## Screening crystals of space group P-6m2 by longitudinal speed of sound

Among 15 crystals of space group P-6m2, the one with a longitudinal speed of sound of 4.80 km/s, within 0.10 km/s, is sought. The longitudinal speed of sound is calculated for one candidate at a time, with SevenNet-0 in SevenNet 0.13.0.

For each candidate, mean nearest-neighbour distance has already been calculated. The results are given in the table.

```
candidate	mean nearest-neighbour distance (Å)
Hf2V	2.829
RbHgCO3F	1.844
Na6BiP	2.986
Co4NiGe	2.329
TiV2CN2	2.112
NaLiHg	3.047
NbPt6Mo	2.783
ZrWC2	2.254
Na6BiSb	3.154
Mg4ZnNi3O8	2.038
Ir3Ru7	2.684
Hf3MoN4	2.229
Na6BiAs	3.044
AlGaIn2S6	2.460
Ti4TeSe3	2.622
```

For crystals of space group P-6m2, earlier results indicate that a larger mean nearest-neighbour distance mostly goes with a lower longitudinal speed of sound. The candidates are chosen with this in mind.

First, NbPt6Mo is calculated. The result is 4.15 km/s.

The result is too low. A smaller mean nearest-neighbour distance is therefore sought. Ti4TeSe3 is chosen (2.622 Å), and it gives 4.79 km/s.

This is the crystal that was looked for, and the search ends.